To establish the strain along [0001] under uniaxial stress that gives VGaC2 (P3m1) a volume per atom of 11.793 Å³ (tolerance 0.010 Å³), a series of PBEsol calculations was performed with the unnamed plane-wave code. Runs are available at 0, +1.5, +3 and +4.5 % and at no other settings.

The first calculation, at 0 %, gave 11.508 Å³. The current result was too low, and given that stretching a crystal usually gives it more volume, the appropriate next setting was +1.5 %. This run returned 11.615 Å³. From a linear estimate through the last two runs, the target should be reached at roughly +4.0 %. At +4.5 %, the closest accessible setting, the value was 11.796 Å³. The result is within the tolerance, and no further runs were needed. In total the search took three runs.